We searched 10 crystals of space group Cm for a minimum direct gap of 0.789 eV within 0.040 eV, running rev-vdW-DF2 in VASP 6.6.1 on one candidate at a time. The mean nearest-neighbour distance of each candidate was known from earlier calculations:

```
candidate    mean nearest-neighbour distance (Å)
Ge2Sb4Te7Se                                 2.95
AlIn7Se8                                    2.63
B3AsN2                                      1.57
Zn5Ge3O8                                    1.99
ZnSn7S8                                     2.56
HfSn2SeS5                                   2.57
MoTeN3F3                                    1.68
BaSn3O4                                     2.19
Mo2Te3S                                     2.57
Ge3Sn5O8                                    2.07
```

Among crystals of space group Cm, earlier results had shown that the minimum direct gap was mostly smaller where the mean nearest-neighbour distance was larger. We used this to pick candidates. The first candidate was ZnSn7S8, with a minimum direct gap of 0.853 eV. The value exceeded the target, so we moved to a larger mean nearest-neighbour distance and took AlIn7Se8 (2.63 Å), which gave 0.380 eV. This was too low, so the next candidate had a smaller mean nearest-neighbour distance: HfSn2SeS5, at 2.57 Å. It gave 0.815 eV. It met the target of 0.789 eV, so no further crystals were examined.